Using HSE06 in VASP, we look for a crystal with a minimum direct gap of 0.7 eV, within 0.1 eV, among 10 crystals that contain antimony. The candidates are calculated one by one. The structures used here come from an earlier relaxation with r2SCAN. Each candidate comes with a known mean atomic mass, shown in this table.

| candidate | mean atomic mass (u) |
|---|---|
| Ga6SbAs2P3 (Cm) | 65.24 |
| Al5SbAs4 (Imm2) | 55.64 |
| CuSbSe2 (Pnma) | 85.81 |
| Ga3Sb2As (I-4m2) | 87.94 |
| Cs2BiSbO4 (C2) | 82.57 |
| Al3GaSbAs3 (R3m) | 62.15 |
| NaSb (P2_1/c) | 72.38 |
| B4Sb3P (P-43m) | 54.94 |
| GaIn4Sb4As (Cm) | 109.10 |
| Al2GaInSb3As (Pm) | 84.84 |

Among crystals that contain antimony, earlier results show the minimum direct gap mostly falling as the mean atomic mass rises: a higher mean atomic mass usually means a smaller minimum direct gap. This guides the search. Starting with Ga6SbAs2P3, we get a minimum direct gap of 1.3 eV. Too high. Next is Cs2BiSbO4, whose mean atomic mass is higher, at 82.57 u. Its result is 3.3 eV. The result for Cs2BiSbO4 moved away from the target, against the rule of thumb. So the mean atomic mass is not all that counts. We continue the search. We need a lower result, which points to a higher mean atomic mass. Ga3Sb2As, with 87.94 u, gives 0.7 eV. This is within the tolerance, so this crystal is the one we were looking for.